**Tuning the volume per atom of Bi2Se3 (R-3m) by pressure**

For Bi2Se3 (R-3m), we look for the pressure that gives a volume per atom of 27.7 Å³ within 0.1 Å³, using PBE+D3(BJ) calculations in the unnamed plane-wave code. Runs are possible only at -1, 0, 0.3, 0.7, 1.5, 3, 5 and 7.5 GPa, and the search therefore stays within this set.

The first run, at 7.5 GPa, gives 24.9 Å³. So far the value is too low. We know that pressure lowers the volume per atom. The next run therefore uses 3 GPa and returns 26.5 Å³. A linear estimate from the last two runs places the target near -0.37 GPa. We run at 0 GPa, the closest setting available, and obtain 28.2 Å³. The last two runs define a line that meets the target at roughly 0.88 GPa. We take the nearest setting, 0.7 GPa, and get 27.7 Å³. We accept 0.7 GPa, which gives 27.7 Å³ and thus meets the target after four runs.